The search looks among 13 crystals of space group P3m1 for one with a density of states at the Fermi level of 0.37 states/eV per atom ± 0.02 states/eV per atom. Candidates are calculated one by one with PBEsol in GPAW. Earlier calculations already provide the volume per atom for each candidate. These values are:

| candidate | volume per atom (Å³) |
|---|---|
| AlCoCu | 12.027 |
| VPbCO | 15.569 |
| TaVWC3 | 10.051 |
| SiGe2Sn | 24.794 |
| AlCuIr | 13.435 |
| TaNbP2 | 18.804 |
| SiGe2Pb | 25.916 |
| TaNbN2 | 12.799 |
| AlCuRh | 13.325 |
| WSiC2 | 11.545 |
| SiGeC | 13.777 |
| TaVMoC3 | 10.013 |
| GePbC | 19.389 |

Within crystals of space group P3m1, earlier results link a larger volume per atom to a lower density of states at the Fermi level in most cases. Candidates are chosen with this in mind.

1. The search begins with AlCoCu, which gives 0.90 states/eV per atom.
2. Above target, so the search moves to SiGe2Pb, with a larger volume per atom (25.916 Å³), and obtains 0.14 states/eV per atom.
3. The result falls short of the target. Moving to a smaller volume per atom, we take GePbC (19.389 Å³), which gives 0.37 states/eV per atom.

With this result the crystal in question is found, after three runs.